Search among crystals of space group Cm for a crystal with a prescribed effective hole mass

The aim was to identify, among 9 crystals of space group Cm, a crystal whose effective hole mass equals 0.24 mₑ to within 0.01 mₑ. Calculations at the revPBE level were run with GPAW for one candidate at a time. The geometries used were obtained from a preceding relaxation with r2SCAN. Values of band gap from earlier calculations are collected below for all candidates.

```
candidate	band gap (eV)
Zn3HgTeSe3	0.54
Ge6SnPbTe8	0.57
Zn3HgTe3Se	0.45
Zn3HgTe2Se2	0.38
Al4AsP3	1.52
Ge3PbTe4	0.67
Ga5SbAs3P	0.47
Ge3SnTe4	0.52
Ti2SnPb3O9	2.37
```

Among crystals of space group Cm, a larger band gap has mostly been found together with a larger effective hole mass in earlier results. The choice of the next candidate is guided by this. Zn3HgTeSe3 was calculated first, yielding an effective hole mass of 0.19 mₑ. Since the last result was too low, a candidate with a larger band gap was taken. For Ge6SnPbTe8 (0.57 eV), 0.25 mₑ was obtained. The target of 0.24 mₑ is thus met within the tolerance, and the search is concluded after two runs.